MgBr2 (CdI2 type): setting the volume per atom by share of Br replaced by Cl

The aim is to find the share of Br replaced by Cl at which the volume per atom of MgBr2 (CdI2 type) reaches 26.271 Å³, to within 0.200 Å³. Calculations with PBE+D3(BJ) in VASP 6.6.1 are used for this. Runs can be performed only at 0, 25, 75 and 100 %.

A first run at 25 % yields 25.356 Å³. This lies below the target, and one point gives no direction. A second run at 100 % returns 22.062 Å³. Drawing a straight line through the last two results gives about 4 %, so the next run is at 0 %, the nearest setting. It gives 26.302 Å³. That meets the target of 26.271 Å³ within the tolerance, and the search stops after three runs.